**A search over crystals that contain selenium for a given longitudinal speed of sound**

The task is to find, among 14 crystals that contain selenium, a crystal with a longitudinal speed of sound of 2.24 km/s, within 0.10 km/s. Candidates are calculated one after another with PBEsol in VASP.

For each candidate, the volume per atom has already been calculated. These values are collected in the following table.

| candidate | structure | volume per atom (Å³) |
|---|---|---|
| Zn6Se5S | P31m | 21.863 |
| Na3CaLaSe4 | P-43m | 32.091 |
| ZrSnSe2S2 | P-4 | 29.224 |
| NiAsSe | P2_13 | 16.096 |
| WSeO6 | P4mm | 12.994 |
| InAgSe2 | P-4m2 | 27.299 |
| Sn2TeSe | P4/mmm | 28.831 |
| Hg5Se4S | R3m | 28.299 |
| LiTlSe2 | I-42d | 26.778 |
| MgZn5Se6 | Pmm2 | 23.002 |
| Pb4TeSeS2 | C2/m | 28.154 |
| Mg3PbSe2S2 | Cmmm | 21.146 |
| Ca4PdSe6 | R-3c | 23.780 |
| Na2In2SeS3 | Cm | 21.482 |

For crystals that contain selenium, earlier results indicate that a larger volume per atom mostly goes with a lower longitudinal speed of sound, and the choice of candidates is guided by this.

For LiTlSe2, taken first, the result is 2.82 km/s. Since the value lies above the target, ZrSnSe2S2 follows, with its larger volume per atom of 29.224 Å³. It yields 2.24 km/s. Since this is within the tolerance, this crystal is the one that was looked for.